**Identifying a crystal with the required minimum direct gap from among films with (0001) faces**

We require a crystal, from 11 films with (0001) faces, whose minimum direct gap is 1.87 eV (tolerance 0.08 eV). Each candidate is calculated in turn with GPAW at the PBE level.

Previous calculations provide the mean nearest-neighbour distance for each candidate, as follows.

| candidate | crystal structure | film | mean nearest-neighbour distance (Å) |
|---|---|---|---|
| TiC(0001) | P6_3/mmc | 8.6 Å | 2.077 |
| Li3Bi(0001) | P6_3/mmc | 17.0 Å | 2.748 |
| Te(0001) | P3_121 | 6.0 Å | 3.090 |
| AlP(0001) | R-3m | 6.6 Å | 2.256 |
| Sn3N4(0001) | P6_3/m | 6.9 Å | 2.011 |
| Si2SeO3(0001) | – | 7 Å, Se at the surface | 1.711 |
| Al2Rh4S9(0001) | – | 8 Å, Al at the surface | 2.337 |
| Ti3Se4(0001) | P6_3/m | 5.3 Å | 2.498 |
| GeO2(0001) | P3_121 | 5.8 Å | 1.729 |
| Cu6Ag2SO3(0001) | – | 12 Å, S at the surface | 1.969 |
| Ge5S4O6(0001) | – | 10 Å, S at the surface | 1.892 |

The selection draws on earlier results for films with (0001) faces, in which a larger mean nearest-neighbour distance has mostly been accompanied by a smaller minimum direct gap.

The first candidate is Si2SeO3(0001), with a minimum direct gap of 2.35 eV. Since the value is too high, the search moves to a larger mean nearest-neighbour distance and takes Cu6Ag2SO3(0001) (1.969 Å), which yields 0.99 eV. The last two results, joined by a straight line, point to a mean nearest-neighbour distance of about 1.802 Å. GeO2(0001), with 1.729 Å, is the closest remaining candidate and gives 1.91 eV. That identifies the crystal sought. The search is complete after three runs.